Which pressure gives AlGaIn2Se6 (P-6m2) the mean nearest-neighbour distance we want?

The task is to find the pressure at which AlGaIn2Se6 (P-6m2) has a mean nearest-neighbour distance of 2.560 Å, within 0.001 Å. I use PBEsol in VASP 6.6.1 for the calculations. I can only run the calculations at 0, 0.5, 1 and 1.5 GPa, so the answer must be picked from these settings.

The first calculation is at 0 GPa. It gives 2.567 Å.

The value so far is too high. Since pressure usually brings the atoms closer together, I know which side to search on, and I try 1 GPa next. It gives 2.553 Å.

A straight line through the last two runs reaches the target at about 0.50 GPa. The nearest setting available is 0.5 GPa, and it gives 2.560 Å.

That is close enough to 2.560 Å, and the search ends.

The following table gathers the runs described above, listed in the order I ran them.

| pressure (GPa) | mean nearest-neighbour distance (Å) |
|---|---|
| 0 | 2.567 |
| 1 | 2.553 |
| 0.5 | 2.560 |